The goal is a formation energy of -3.445 eV/atom, within 0.100 eV/atom. The candidates are 8 crystals of space group I4/mmm. We compute them one by one using LDA in the unnamed plane-wave code. Here is the mean nearest-neighbour distance of each candidate. We know these from earlier calculations.

```
candidate      mean nearest-neighbour distance (Å)
Ta8Cr                                         2.73
Na2Ga3                                        2.69
SrCaTi4Pb2O12                                 2.08
Cd2Pb2Se3S                                    2.85
SrCaZr4Sn2O12                                 2.17
CoPt2                                         2.57
Ba2SrCaTi4O12                                 2.09
Nb2VB3                                        2.18
```

Earlier results give us a hint for crystals of space group I4/mmm. Those with a larger mean nearest-neighbour distance mostly have a higher formation energy as well. We let this guide the choice.

First up is SrCaZr4Sn2O12, which gives -3.097 eV/atom.

The result is too high, so the next mean nearest-neighbour distance should be smaller. Ba2SrCaTi4O12 has 2.09 Å. It gives -3.509 eV/atom.

This is close enough to -3.445 eV/atom. So this crystal is the one we wanted.